Question: at which biaxial strain in the (010) plane does the in-plane stress of ZrHf2TiN4 (Cm) reach 13.070 GPa, within 2.000 GPa? Calculations with PBE in CP2K 2026.2 answer it. Runs are available only at -3, -1.5, +1.5 and +3 %.

At +1.5 %, the first run gives 7.253 GPa. The value so far is too low. Since more stretching needs more tensile stress, the next setting is +3 %. It gives 13.732 GPa. This meets the target. At +3 % the value is 13.732 GPa. The search took two runs. Exactly 13.070 GPa would lie at about +2.85 %, interpolated between runs.